Finding a crystal with a given band gap among crystals of three elements

This study searches among 12 crystals of three elements for one with a band gap of 1.51 eV, to within 0.30 eV, calculating candidates one by one with DSH in VASP 6.6.1. The calculations start from structures that had previously been relaxed with r2SCAN. The mean atomic mass of each candidate is known beforehand and appears in the table below.

```
candidate         structure  mean atomic mass (u)
CaSO4                  Cmcm                    23
Y2Si2Se7               C2/m                    72
MgSO4                  Cmcm                    20
Mg2TeSe               I-42d                    64
MgZnS2                  R3m                    38
Na3TeF                Pm-3m                    43
GaAl3N4                P3m1                    26
KTaO3                  Cmmm                    54
HfSiO4             I4_1/amd                    45
Ba3SrO4               Pm-3m                    70
KTaO3      cubic perovskite                    54
KTaO3                   R-3                    54
```

Previous work on crystals of three elements indicates that a higher mean atomic mass usually accompanies a smaller band gap. This relation helps decide which candidate to try next.

The first candidate is Na3TeF, and its band gap comes out as 4.05 eV. As the result exceeds the target, we turn to a crystal with a higher mean atomic mass, namely Mg2TeSe (64 u), which yields 3.86 eV. To bring the value down toward the target, we move to a higher mean atomic mass with Y2Si2Se7, whose mean atomic mass is 72 u. Its result is 1.61 eV. That value is close enough to the target of 1.51 eV, so this crystal is the one sought.